This section determines the pressure required for Si3Ge5 (P3m1) to reach a mean nearest-neighbour distance of 2.4178 Å within 0.0010 Å. All runs were performed in VASP at the TPSS level. Calculations are available only at 0, 0.5, 1, 1.5 and 2 GPa.

Starting at 0 GPa gave 2.4237 Å. It is known that pressure usually brings the atoms closer together. Because the current value is too high, 1 GPa was chosen next, and it yielded 2.4131 Å. A linear estimate from the last two results places the target near 0.56 GPa. The closest available setting is 0.5 GPa, which gave 2.4183 Å. This lies within the tolerance, and the search was completed.